At which share of Ni replaced by Al does the distance to the site's neighbours of Ni2Pt (P-3m1) equal 2.562 Å, within 0.007 Å? The question is answered by EAM calculations in LAMMPS. Calculations can be carried out only at the following settings: 0, 5.56, 12.5 and 25 %.

The search begins at 25 %, where the result is 2.709 Å. At the limit of the range the value obtained was higher than required. The search therefore moves inward to 12.5 %, for which the calculation gives 2.618 Å. A linear estimate from the last two runs places the target near 4.8 %. The closest available setting is 5.56 %, which gives 2.616 Å. Since the last step moved toward the target without reaching it, the setting is taken further, to 0 %, giving 2.561 Å. This result lies within the tolerance, and the search ended. By interpolation between the calculated points, the setting for exactly 2.562 Å is about 0.10 %.